Finding the biaxial strain in the (001) plane that gives BiBrO (P4/nmm) the wanted volume per atom

Here the target is a volume per atom of 20.84 Å³ for BiBrO (P4/nmm), within 0.01 Å³, and the quantity we vary is the biaxial strain in the (001) plane. Calculations are done with MACE-MPA-0+D3(BJ) in MACE. Keep in mind that calculations are available only at 0, +0.8, +1.6 and +2.4 %, so the answer has to be one of these settings.

At 0 %, the first calculation yields 20.64 Å³. So far the result is too low. Recall that stretching a crystal usually gives it more volume. Following that, we try +1.6 % next and obtain 20.84 Å³. This meets the target of 20.84 Å³ within the tolerance, so no further runs are needed.